Search for Si3Ge (Cm): at what strain along [100] under uniaxial stress is the transverse strain equal to 0.20 %, within 0.04 %? Each run is a Tersoff calculation in LAMMPS 22 Jul 2025. Runs are available only at -1.5, -0.75, +0.75 and +1.5 %.

At +0.75 %, the first run gives -0.18 %.

Current value: too low. It is known that a crystal that is stretched in one direction usually shrinks across it. That points to -1.5 %, which gives 0.37 %.

A straight line through the two latest runs meets the target at about -0.80 %. At -0.75 %, the nearest setting, the run gives 0.19 %.

This is within the tolerance. The search ends.